Searching over the share of Y replaced by Hf for a wanted shear modulus of YB2 (P6/mmm)

Here we search for the share of Y replaced by Hf that gives YB2 (P6/mmm) a shear modulus of 201 GPa, to within 3 GPa. The calculations are done with PET-OMAD-S, using UPET. Before we look for an answer, keep in mind that calculations can only be run at a fixed set of settings, namely 0, 33.3, 66.7 and 100 %.

The search starts at 0 %, where the result is 140 GPa. A value that is too low at an extreme setting narrows the search a good deal: only the settings on one side are left. Following this, we move on to 33.3 %. The calculation gives 170 GPa. A straight line through the last two runs reaches the target at about 68 %. The nearest setting available is 66.7 %, and it gives 192 GPa. We are closer now, though not yet there. Continuing the same way to 100 % gives 208 GPa. Between 66.7 % and 100 % there is no further setting to try, and the target of 201 GPa falls between their results. Since neither lies within the tolerance, no setting matches. Of the two, 100 % comes closest, giving 208 GPa. Joining the two results by a straight line, we would reach the target at about 85 %.